Of 14 crystals that contain gallium, the aim was to identify one with a band gap of 0.537 eV, to within 0.100 eV. The band gap was obtained with LDA in VASP 6.6.1, candidate by candidate.

Earlier calculations had provided the mean nearest-neighbour distance for every candidate. These values are given in the following table.

| candidate | mean nearest-neighbour distance (Å) |
|---|---|
| Ga3InAs4 (P-4m2) | 2.4585 |
| Ga4Fe2WMoGe4 (I-42m) | 2.4917 |
| GaAlSb2 (R-3m) | 2.8275 |
| Ga6Sb5As (P3m1) | 2.5727 |
| GaIn7As8 (Pm) | 2.5660 |
| ScZnGaO4 (R3m) | 1.9449 |
| Ga3AlAs4 (P-4m2) | 2.4327 |
| LiGaNi (P-62m) | 2.4566 |
| SrGaSiH (P3m1) | 2.0796 |
| Ga2CdTe4 (I-4) | 2.6370 |
| YScGa2N4 (P2/m) | 2.1698 |
| Al3GaAsP3 (R3m) | 2.3603 |
| TaNbGa2O8 (I-4m2) | 1.8321 |
| Lu2ScGaS6 (P-6m2) | 2.4680 |

For crystals that contain gallium, a larger mean nearest-neighbour distance had mostly coincided with a smaller band gap in earlier results, so candidates were selected with this in mind.

The search began with Ga4Fe2WMoGe4, which gave 0.000 eV. This was too low, so a crystal with a smaller mean nearest-neighbour distance was tried next: Al3GaAsP3, with a mean nearest-neighbour distance of 2.3603 Å. It gave 1.241 eV. A straight line through the last two results placed the target at a mean nearest-neighbour distance of about 2.4348 Å. Of the remaining candidates, Ga3AlAs4 came nearest, with 2.4327 Å, and gave 0.806 eV. The last two results, joined by a straight line, pointed to a mean nearest-neighbour distance of about 2.4775 Å. The nearest remaining candidate, Lu2ScGaS6 with 2.4680 Å, gave 0.606 eV. The search therefore ended with this crystal, which came within the tolerance of the target.